Volume per atom of NbC (rock salt) as a function of pressure

For NbC (rock salt), the pressure is sought that gives a volume per atom of 10.952 Å³, with a tolerance of 0.010 Å³. All runs use PBEsol in CP2K. Only the settings 0, 2, 4 and 6 GPa are available for the calculations.

Starting at 4 GPa, the calculation yields 10.886 Å³.

At this stage the result is too low, and pressure lowers the volume per atom. Setting 2 GPa is therefore run next. It gives 10.951 Å³. The value is within the tolerance, which ends the search after two runs.